### Locating a chosen elastic constant C11 among crystals of three elements

Among 11 crystals of three elements, we look for one whose elastic constant C11 comes to 221.6 GPa, allowing 20.0 GPa. The elastic constant C11 is obtained with PBE in VASP, candidate by candidate.

Each candidate has a mean nearest-neighbour distance known from earlier calculations. These values appear in the following table.

<table>
<tr><th>candidate</th><th>structure</th><th>mean nearest-neighbour distance (Å)</th></tr>
<tr><td>Ta2NbC3</td><td>I4/mmm</td><td>2.22</td></tr>
<tr><td>GaCd3N</td><td>Pm-3m</td><td>2.52</td></tr>
<tr><td>Ca3GeS</td><td>Pm-3m</td><td>2.85</td></tr>
<tr><td>CaMg2N2</td><td>P-3m1</td><td>2.23</td></tr>
<tr><td>SiSnC2</td><td>P3m1</td><td>1.99</td></tr>
<tr><td>B3PN2</td><td>I-4m2</td><td>1.68</td></tr>
<tr><td>Ca3PI3</td><td>Pm-3m</td><td>3.10</td></tr>
<tr><td>TiAlCo</td><td>P3m1</td><td>2.48</td></tr>
<tr><td>Zn2TeSe</td><td>P3m1</td><td>2.54</td></tr>
<tr><td>InBiN2</td><td>P4/mmm</td><td>2.47</td></tr>
<tr><td>In2Cd2O5</td><td>P6_3/mmc</td><td>2.19</td></tr>
</table>

Previous results for crystals of three elements indicate that a larger mean nearest-neighbour distance mostly comes with a lower elastic constant C11. Candidates are chosen with this in mind.

We begin with B3PN2, which gives 591.8 GPa. Being too high, the value points to a larger mean nearest-neighbour distance. Accordingly, TiAlCo (2.48 Å) is calculated next, giving 160.1 GPa. Drawing a straight line through the last two points, one expects the target at a mean nearest-neighbour distance of roughly 2.37 Å. The nearest remaining crystal is InBiN2, with 2.47 Å, which yields 218.8 GPa. This crystal is the one sought, and the search ends after three runs.